Sought is a crystal among 14 crystals that contain aluminium whose volume per atom lies within 0.800 Å³ of 13.335 Å³. Calculations use LAK in VASP, one candidate after another. Known in advance is the mean atomic mass of every candidate:

```
candidate,structure,mean atomic mass (u)
LaLuAl2O6,R32,46.4
Ti2AlMo,Heusler,54.7
LuYAl2O6,R32,41.4
Al2InAs3,P3m1,65.6
AlPd,CsCl type,66.7
YAl2Ge2,P-3m1,57.6
Al3BN4,P3m1,18.5
Al2GaB3N6,P31m,20.0
Al3GaSbAs3,Ima2,62.1
Al5Sb4As,Cm,69.7
AlBO3,R-3c,17.2
Al2Au,antifluorite,83.6
Al6P5N,P31m,27.6
Al3Sb2As,P3m1,66.6
```

To choose the next candidate, use the trend seen earlier for crystals that contain aluminium: those with a higher mean atomic mass mostly have a larger volume per atom.

The search begins with YAl2Ge2, which gives 21.240 Å³. Too high. Next is Al6P5N, chosen for its lower mean atomic mass of 27.6 u, and it gives 18.586 Å³. Since the value is too high, the search moves to a lower mean atomic mass. The choice is AlBO3 (17.2 u), which gives 8.008 Å³. Drawing a straight line through the last two results gives a mean atomic mass of about 22.4 u for the target. Next, then, is Al2GaB3N6 (20.0 u), with 8.480 Å³. Answer: none of the remaining candidates. To reach the target of 13.335 Å³, the wanted crystal would need a mean atomic mass from 20.0 u to 27.6 u, judging by the results so far and the rule used in the search. No untried candidate lies in that range. The nearest result came from Al2GaB3N6, at 8.480 Å³.